The question considered here is at which share of Cd replaced by Zn the lattice parameter c of CdS (wurtzite) reaches 6.756 Å, to within 0.030 Å. It is answered by calculations with PBE in SIESTA 5.4.2. Calculations can be performed only at the following settings: 0, 16.7, 66.7, 83.3 and 100 %.

A first calculation at 0 % yields 6.842 Å. A value that is too high at the extreme setting used first confines the search to one side. Accordingly, the next run is made at 66.7 % and gives 6.486 Å. On a linear estimate from the preceding two runs, the target should be met near 16 %. The next run is at 16.7 %, the nearest setting available, and gives 6.757 Å. The deviation from the target is within the tolerance, and the search ends here.